The question is at which strain along [001] under uniaxial stress the mean nearest-neighbour distance of TaAl2Ni (I-4m2) reaches 2.69 Å, within 0.01 Å. I answered it with PBE calculations in VASP 6.6.1. Runs are restricted to the following settings: -4.5, -3, -1.5 and 0 %.

A first calculation at -1.5 % returns 2.71 Å.

The result lies above the target, so a second point is needed to find the direction. At -4.5 % the value is 2.74 Å.

From the last two runs, a linear estimate lands at about +0.5 %. At 0 %, the closest setting available, the result is 2.69 Å.

That meets the target within the tolerance, and the search ends there.